We require the strain along [110] under uniaxial stress that brings the uniaxial stress of SrHfO3 (I4/mcm) to −4.288 GPa (tolerance 0.400 GPa). Runs were made with UPET at the PET-MAD-S 1.6 level. Only the settings -1.5, -0.75, +0.75 and +1.5 % are available for calculation.

Starting at +0.75 %, the value obtained is 2.015 GPa. The value so far is too high. Since more stretching needs more tensile stress, the next setting is −0.75 %, on the side this indicates. It gives −2.118 GPa. Drawing a straight line through the two most recent results puts the target near −1.54 %. At −1.5 %, the closest available setting, the result is −4.301 GPa. The search is complete after three runs: −1.5 %, with a value of −4.301 GPa.